**Search for a target surface energy among films with (11-20) faces**

Calculations with r2SCAN in the unnamed code were used to find which of 12 films with (11-20) faces has a surface energy of 1.18 J/m², within 0.04 J/m². We calculated one candidate at a time.

For each candidate, the mean nearest-neighbour distance has been calculated previously. The values are collected below.

```
candidate         crystal structure    film  mean nearest-neighbour distance (Å)
Hg2SeS(11-20)                  P3m1   6.4 Å                                2.538
ZnCdSe2(11-20)                  R3m  10.3 Å                                2.472
Si6GeC(11-20)                   R3m   5.5 Å                                2.163
NaCrSe2(11-20)                 R-3m   3.7 Å                                2.530
CuAuPdSn2(11-20)               P3m1   8.9 Å                                2.647
SrTa2O6(11-20)                P-31m  10.6 Å                                1.975
Sn2SeS(11-20)                  R-3m   6.3 Å                                2.770
Hf2CN4(11-20)                 P-3m1   3.5 Å                                1.660
ScInCu2O4(11-20)              P-3m1   4.9 Å                                1.875
CaRu2O6(11-20)                P-31m   5.2 Å                                1.866
NaCoO2(11-20)                  R-3m  10.1 Å                                1.982
Si3Ge4C(11-20)                  R3m   3.7 Å                                2.157
```

The search is guided by a trend seen in earlier results for films with (11-20) faces. In these, a larger mean nearest-neighbour distance is mostly accompanied by a lower surface energy.

1. The first calculation, for CuAuPdSn2(11-20), gave 0.73 J/m².
2. The value was too low. The next candidate, ZnCdSe2(11-20), has a smaller mean nearest-neighbour distance of 2.472 Å, and it gave 0.34 J/m².
3. The result for ZnCdSe2(11-20) moved away from the target, against the rule of thumb. So the mean nearest-neighbour distance is not all that counts. With the result below the target, we turned to ScInCu2O4(11-20), whose mean nearest-neighbour distance of 1.875 Å is smaller. It yielded 1.19 J/m².

It is therefore the crystal that was looked for. The search required three runs.